What biaxial strain in the (0001) plane gives InCuSi2O6 (R3) the wanted density

Target for InCuSi2O6 (R3): a density of 5.69 g/cm³, within 0.01 g/cm³. I vary the biaxial strain in the (0001) plane and calculate each setting with HSE06 in VASP. I can only run the calculations at -0.5, 0, +0.5 and +1 %.

Starting point: +0.5 %, giving 5.61 g/cm³. The last result is too low, and stretching a crystal usually lowers its density. I therefore chose 0 % as the next setting. Result: 5.65 g/cm³. A straight line through the last two runs reaches the target at about -0.50 %. The nearest available setting is -0.5 %, which gives 5.68 g/cm³. The result matches the target of 5.69 g/cm³ closely enough, so I end the search.